The question is at which biaxial strain in the (001) plane the mean nearest-neighbour distance of Al2Ga2SbN3 (Pm) reaches 1.9840 Å, within 0.0010 Å. Calculations with PET-MAD-S 1.6 in UPET 0.3.1 answer it. Calculations are available only at -2.25, -1.5, -0.75 and 0 %, so the answer must be chosen from these settings.

Starting at 0 % gives 1.9992 Å. Because stretching a crystal usually moves its atoms apart, a value that is too high calls for a move to -0.75 %. That setting gives 1.9924 Å. A straight line through the two latest results gives about -1.68 % for the target. The nearest available setting, -1.5 %, yields 1.9863 Å. A further step in the same direction, to -2.25 %, gives 1.9806 Å, the last one having fallen short of the target. The target of 1.9840 Å falls between the results for the neighbouring settings -2.25 % and -1.5 %, yet both miss it by more than the tolerance. The nearest result is 1.9863 Å for -1.5 %. Linear interpolation places the target at about -1.80 %.